Screening crystals that contain phosphorus by Young's modulus

Which crystal, of 15 crystals that contain phosphorus, reaches a Young's modulus of 55 GPa, within 3 GPa? Candidates are calculated singly with PET-OMat-S in UPET.

Earlier calculations give the formation energy of each candidate:

```
candidate     structure  formation energy (eV/atom)
Al3SbAsP         C222_1                     -0.3771
In3AsP2              Pm                     -0.2277
In4As3P            P3m1                     -0.2252
ZnSnSbP            Pmm2                     -0.0759
Cu2PbPN          P4/mmm                      0.4803
AlIn3B2Sb3P3       P31m                      0.0010
Li3Be4AgP4         I4mm                     -0.4705
Ga4SbAs2P          Amm2                     -0.2642
Na7Ag2P3           C2/m                     -0.2285
AlIn5SbAs4P          Pm                     -0.2229
B2PN             Pmc2_1                     -0.3950
CaP2C              R-3m                     -0.0715
Au4SnPbP4          Amm2                     -0.1610
AlSb2P3           I-4m2                      0.1182
Cs4Sb3AsP2           Cm                     -0.3826
```

In earlier results for crystals that contain phosphorus, formation energy and Young's modulus mostly move in opposite directions. A candidate with a higher formation energy is therefore expected to have a lower Young's modulus.

1. The search starts with In3AsP2, which gives 75 GPa.
2. That is too high, so the next candidate has a higher formation energy: Au4SnPbP4, at -0.1610 eV/atom. It gives 69 GPa.
3. A straight line through the last two results puts the target at a formation energy of about -0.0054 eV/atom. AlIn3B2Sb3P3 comes nearest among those left, at 0.0010 eV/atom, and gives 56 GPa.

This crystal meets the target of 55 GPa, and the search ends after three runs.